Locating a required bulk modulus among crystals that contain platinum

Find, among 14 crystals that contain platinum, one with a bulk modulus of 161 GPa within 3 GPa. Each candidate is calculated in turn with PET-OMat-S in UPET 0.3.1. Below, volume per atom for each candidate, taken from earlier calculations.

```
candidate    structure  volume per atom (Å³)
Al3CoPtIr         P4mm                  13.4
CuPtSeO            R3m                  14.7
CoNi3Pt4Si8         Pm                  13.7
Mn3Co2PtSb3       P3m1                  17.6
PtSn         NiAs type                  20.8
Co4PtRuSi6       I-42m                  13.5
Al6PtRh4Ir      P4/mmm                  13.8
Fe4Ni2PdPt        Pmm2                  12.6
AgAu3Pt             P1                  17.3
AlPt              R-3m                  15.2
MnFe2Pt5        I4/mmm                  14.6
CoNi3PdPt3        Pmm2                  13.4
NiPd2PtSi2        P3m1                  14.6
BaSrPt2AsP        P3m1                  24.5
```

For crystals that contain platinum, earlier results show that those with a larger volume per atom mostly have a lower bulk modulus, so the choice follows volume per atom.

The search begins with AgAu3Pt, giving 142 GPa. Since the value is too low, AlPt follows, its volume per atom being smaller at 15.2 Å³. It yields 163 GPa. This is the crystal sought, found after two runs.